At what strain along [0001] under uniaxial stress does the volume per atom of SiGe (P-3m1) reach 21.42 Å³, to within 0.04 Å³? Calculations with PET-OMat-S in UPET answer the question. Only certain settings are open to the calculations here, namely -4.5, -3, -1.5 and 0 %.

At 0 %, the starting point, the result is 21.95 Å³.

Because stretching a crystal usually gives it more volume, a value that is too high points towards −3 %. Running that setting yields 21.50 Å³.

Since the last step helped but did not reach the target, the following run is further along, at −4.5 %, with a result of 21.28 Å³.

Neither −4.5 % nor −3 % will do, although the target of 21.42 Å³ sits between their results. These are neighbouring settings, so nothing in between is available. The best that can be offered is −3 %, at 21.50 Å³, while a linear estimate places the ideal setting near −3.5 %.

Below, the runs are listed one by one, in the same order as they were performed.

| strain (%) | volume per atom (Å³) |
|---|---|
| 0 | 21.95 |
| −3 | 21.50 |
| −4.5 | 21.28 |